# Adjusting the biaxial strain in the (0001) plane to reach a wanted volume per atom in Mg4Zn4Se3S5 (R3m)

Our target is a volume per atom of 21.75 Å³ for Mg4Zn4Se3S5 (R3m), with a tolerance of 0.04 Å³. The quantity to vary is the biaxial strain in the (0001) plane. Calculations are done with PBEsol in VASP. Runs are possible only at the settings -3, -2, -1 and 0 %.

Start with a run at −3 %. This gives 21.20 Å³. The value so far is too low. We know that stretching a crystal usually gives it more volume. This tells us which side to search. The next setting is −2 %, and it gives 21.48 Å³. The linear estimate is −1.0 %. Of the available settings, −1 % is nearest. It yields 21.77 Å³. That is close enough to 21.75 Å³. No further run is needed.